## Search over pressure for a target lattice parameter a in HfTa3C4 (Pm-3m)

The target is a lattice parameter a of 4.5113 Å for HfTa3C4 (Pm-3m), within 0.0020 Å. To find the pressure that gives it, runs with RPBE in VASP 6.6.1 were made. For this search, the permitted settings are 0, 2.5, 5 and 7.5 GPa and no others.

The search begins at 7.5 GPa, which gives 4.4982 Å. So far the value is too low. Since pressure usually shortens the lattice parameters, the next setting lies on the side that corrects this, and 2.5 GPa gives 4.5223 Å. The last two runs, joined by a straight line, point to about 4.8 GPa. Taking the nearest setting, 5 GPa, gives 4.5100 Å. That is close enough to 4.5113 Å, so the search stops after three runs.